The biaxial strain in the (001) plane is sought at which the mean nearest-neighbour distance of ScAl (CsCl type) comes to 2.8716 Å (tolerance 0.0010 Å). Method: LDA in VASP. Runs are possible only at -2.4, -1.2, 0, +1.2 and +2.4 %.

At 0 %: 2.8674 Å.

Because stretching a crystal usually moves its atoms apart, a value that is too low calls for +2.4 %. Result: 2.8840 Å.

Since the target falls between 0 % and +2.4 %, the run at +1.2 % follows and gives 2.8742 Å.

Result: no setting found. 2.8716 Å falls between the values for 0 % and +1.2 %. Closest: +1.2 % (2.8742 Å). Straight-line estimate: about +0.7 %.